# A search among films with (110) faces for a prescribed ionisation energy

The target is an ionisation energy of 4.31 eV ± 0.06 eV. Among 14 films with (110) faces, candidates are calculated one by one using revPBE (GPAW). Input structures were relaxed with PBE in a separate step. Earlier calculations give the band gap of each candidate:

| candidate | crystal structure | film | band gap (eV) |
|---|---|---|---|
| AlCuTe2(110) | I-42d | 8.6 Å | 1.02 |
| CuInS2(110) | I-42d | 7.9 Å | 0.70 |
| PbTe(110) | rock salt | 4.6 Å | 1.20 |
| GaCuS2(110) | I-42d | 3.8 Å | 2.17 |
| CdTe(110) | zinc blende | 7.0 Å | 1.62 |
| CdSe(110) | zinc blende | 13.2 Å | 1.20 |
| InAgS2(110) | I-42d | 8.4 Å | 1.24 |
| TiPtSi(110) | half-Heusler | 10.4 Å | 0.16 |
| Ga2SbP(110) | – | 9 Å, P at the surface | 0.42 |
| GaP(110) | zinc blende | 11.7 Å | 1.28 |
| CuBr(110) | zinc blende | 8.1 Å | 1.63 |
| SiO2(110) | C222_1 | 13.2 Å | 1.69 |
| SiGeSn2(110) | C2/m | 18.3 Å, H-capped | 0.39 |
| GaSb(110) | – | 9 Å, Sb at the surface | 0.64 |

Candidates are ordered using a trend found earlier for films with (110) faces, in which a larger band gap mostly goes with a higher ionisation energy.

1. The first calculation, for CuBr(110), yields 4.47 eV.
2. This is above the target, so the next candidate has a smaller band gap: CdTe(110), with a band gap of 1.62 eV. It gives 5.18 eV.
3. Contrary to the rule, the result for CdTe(110) is further from the target. Band gap therefore does not fully control the result. The next candidate, CuInS2(110), has a smaller band gap of 0.70 eV, chosen because the last result was too high. Its result is 4.99 eV.
4. Since the result is too high, the next candidate has a smaller band gap. TiPtSi(110), with 0.16 eV, gives 4.06 eV.
5. Linear estimate: band gap of about 0.31 eV. Among the remaining candidates, SiGeSn2(110) (0.39 eV) is nearest and yields 4.34 eV.

This is the crystal that was sought, and the search ends.